We look for the pressure that brings the band gap of YInN2 (R-3m) to 2.994 eV (tolerance 0.010 eV), calculating with HSE06@PBE in GPAW. Relaxation of the structures was done separately, with PBEsol. The choice is limited to 0, 1.5, 3 and 4.5 GPa. Settings in between can't be run.

Run one is at 0 GPa and yields 2.774 eV. Too low on the first run, at the edge of the range. Only one direction is left to search. With 1.5 GPa, the result is 2.850 eV. A linear estimate from the last two points puts the target near 4.3 GPa. We run the closest available setting, 4.5 GPa, and get 2.994 eV. Good enough. The search is finished.